For Si2P2O (Cmc2_1), find the biaxial strain in the (001) plane that gives a minimum direct gap of 1.673 eV, to within 0.020 eV. You compute each setting with TPSS in VASP. The crystal structures were relaxed with PBE before these calculations. For this task, you pick your runs from -2, -1, 0, +1 and +2 % and from nothing else.

You start at 0 % and obtain 1.871 eV.

The value is above the target. A single run gives no direction, so you try -1 % next and get 1.773 eV.

A linear estimate from the last two runs points to about -2.0 %. You take the closest setting, -2 %, and get 1.666 eV.

With this result the search is complete.

The following table gathers the runs described above, in the order in which they ran.

```
strain (%)  minimum direct gap (eV)
0                             1.871
-1                            1.773
-2                            1.666
```